The aim was to find the pressure for which the Fermi velocity of GaCuO2 (P3m1) equals 1.132 ×10⁵ m/s within 0.020 ×10⁵ m/s. All runs used PBE in VASP. Calculations are available only at the following settings: 0, 2, 4 and 6 GPa.

The first run, at 0 GPa, gives 1.465 ×10⁵ m/s. A value above the target at the limiting setting restricted the search to the settings on the opposite side. Accordingly, 4 GPa was chosen for the second run, and it gave 1.268 ×10⁵ m/s.

A straight line through the last two runs reaches the target at about 6.8 GPa. The nearest available setting, 6 GPa, gives 1.133 ×10⁵ m/s. This agrees with the target of 1.132 ×10⁵ m/s within the tolerance, and the search ends after three runs.